Task: find which of 12 crystals that contain titanium has a formation energy of −1.07 eV/atom, within 0.04 eV/atom. Formation energy calculated one candidate at a time with PBE+D3(BJ) in VASP.

Earlier calculations give the following mean nearest-neighbour distance for the candidates.

| candidate | structure | mean nearest-neighbour distance (Å) |
|---|---|---|
| TiSn3Se5S3 | Pm | 2.5883 |
| TiSn2Te3Se3 | P3m1 | 2.7576 |
| TiPdMoSe6 | Cm | 2.5111 |
| TiCuBi2O6 | P4mm | 1.9848 |
| ZrTiCl8 | P-1 | 2.3254 |
| TiTeS | P-3m1 | 2.5335 |
| TiTeSe | P-3m1 | 2.6238 |
| ZrTiAs2Br2 | P2/m | 2.5909 |
| ZrHfTiTe6 | R3 | 2.8062 |
| TiMoS4 | Pm | 2.3963 |
| Ti2ReMoS8 | Pmm2 | 2.3883 |
| Ti2ReMoS8 | P3m1 | 2.4045 |

Among crystals that contain titanium, those with a larger mean nearest-neighbour distance have mostly had a higher formation energy in earlier results, so the search uses mean nearest-neighbour distance as a guide.

First candidate: TiSn2Te3Se3. Formation energy: −0.41 eV/atom. Above target, so smaller mean nearest-neighbour distance next: TiMoS4, mean nearest-neighbour distance 2.3963 Å, gives −1.07 eV/atom. This crystal fits. No further candidates checked.